A search for gap between filled and empty levels among point defects in crystals that contain silicon

The aim is to find, among 11 point defects in crystals that contain silicon, one with a gap between filled and empty levels of 0.83 eV, give or take 0.09 eV. Candidates are calculated one by one with HISS in the unnamed plane-wave code.

For every candidate, earlier calculations provide the distance to the site's neighbours, listed below.

\begin{tabular}{lrrr}
\hline
candidate & crystal structure & defect & mean distance to neighbours (Å) \\
\hline
Si2N2O & Cmc2\_1 & Co-doped, cell of 40 atoms & 1.85 \\
Si & Cmcm & Mo-doped, cell of 36 atoms & 2.46 \\
HfSiO4 & I4\_1/amd & W-doped, cell of 48 atoms & 1.86 \\
MgSiO3 & Cmcm & B-doped, cell of 60 atoms & 1.95 \\
SiSn6O8 & F-43m & 16.7\% Ge & 1.85 \\
CdSiP2 & I-42d & Pb-doped, cell of 40 atoms & 2.78 \\
Y2Si2O7 & P2\_1/m & Bi-doped, cell of 44 atoms & 2.05 \\
BeAg2SiS4 & I-4 & Sn-doped, cell of 40 atoms & 2.37 \\
CaSiO3 & cubic perovskite & Bi-doped, cell of 40 atoms & 2.03 \\
Si3N4 & P6\_3/m & Ir-doped, cell of 42 atoms & 1.95 \\
WSi2 & P6\_222 & 16.7\% Sn & 2.70 \\
\hline
\end{tabular}

Among point defects in crystals that contain silicon, a larger distance to the site's neighbours has mostly gone with a smaller gap between filled and empty levels in earlier results. That is used here to pick candidates.

We start with Co-doped Si2N2O. Its gap between filled and empty levels comes out at 2.36 eV.

That is too high, so a crystal with a larger distance to the site's neighbours is next: Sn-doped BeAg2SiS4, whose distance to the site's neighbours is 2.37 Å. It gives 3.61 eV.

Against the rule of thumb, Sn-doped BeAg2SiS4 took the result further from the target. Clearly distance to the site's neighbours is not the whole story, and we continue. Since the value exceeds the target, we move to a larger distance to the site's neighbours and take Pb-doped CdSiP2, whose distance to the site's neighbours is 2.78 Å. The result is 0.85 eV.

This crystal fits the target, and the search ends here.